# Among crystals of three elements: which crystal has the maximum zone-centre phonon frequency without LO shift we need

We look for a maximum zone-centre phonon frequency without LO shift of 470 cm⁻¹, within 10 cm⁻¹, among 13 crystals of three elements. The maximum zone-centre phonon frequency without LO shift is calculated with PBEsol in GPAW, one candidate at a time.

The table below lists the bulk modulus for every candidate, taken from earlier calculations.

\begin{tabular}{lrr}
\hline
candidate & structure & bulk modulus (GPa) \\
\hline
Zn3BeS4 & P3m1 & 82 \\
MgSiP2 & I-42d & 75 \\
Al4SbAs3 & Amm2 & 66 \\
NaLiS2 & C2/m & 31 \\
NaIrS2 & P-3m1 & 79 \\
BaPCl & Cc & 34 \\
AlCuIr & Pmmm & 160 \\
Al2GaSb3 & I-4m2 & 54 \\
Cs2SnBr6 & Fm-3m & 11 \\
Mg2PCl & P-6m2 & 51 \\
WTeO6 & P4mm & 203 \\
Cd2TeS & P3m1 & 49 \\
TiAl5Co & P4/mmm & 121 \\
\hline
\end{tabular}

Earlier results give us a rule of thumb for crystals of three elements. When the bulk modulus is higher, the maximum zone-centre phonon frequency without LO shift is mostly higher too. This guides which candidate we try. We begin with Al2GaSb3 and get 334 cm⁻¹. The result is too low. We move to a higher bulk modulus and take Zn3BeS4 (82 GPa). It gives 581 cm⁻¹. A linear estimate through the last two points gives a bulk modulus of about 69 GPa. Among the remaining crystals, Al4SbAs3 is nearest (66 GPa). We get 371 cm⁻¹. The linear estimate from the last two results is a bulk modulus of about 74 GPa. MgSiP2, at 75 GPa, is the nearest one left. Its result is 480 cm⁻¹. The search is over after four runs: this crystal is the one we were looking for.